**Locating the biaxial strain in the (001) plane at which CrOsO6 (P4/mbm) attains a required in-plane stress**

At which biaxial strain in the (001) plane does the in-plane stress of CrOsO6 (P4/mbm) come to -1.371 GPa within 0.300 GPa? This was determined from a series of r2SCAN calculations performed with VASP 6.6.1. Runs are available at -1, -0.5, +0.5 and +1 % and at no other settings.

A calculation at +0.5 % gives a value of 1.378 GPa.

The value obtained so far is too high. Since more stretching needs more tensile stress, the next run was made at -0.5 %, which gives -1.521 GPa. As this falls within the tolerance, the search stops, having taken two runs in total.